Question: at which biaxial strain in the (001) plane does the Fermi velocity of Nb (bcc) reach 5.696 ×10⁵ m/s, within 0.007 ×10⁵ m/s? We answer this with PBEsol calculations in the unnamed plane-wave code. Runs can be done at -1.5, -0.75, 0, +0.75 and +1.5 % and nowhere else. Any answer has to come from one of these settings.

Starting point: -1.5 %. This gives 5.721 ×10⁵ m/s. Run one sat at the edge of the available settings. The value it gave was too high. So the search can only move one way from here. Next up is 0 %, which gives 5.695 ×10⁵ m/s. This matches 5.696 ×10⁵ m/s within the tolerance. No further runs are needed. If exactly 5.696 ×10⁵ m/s is needed, interpolation points to about -0.058 %.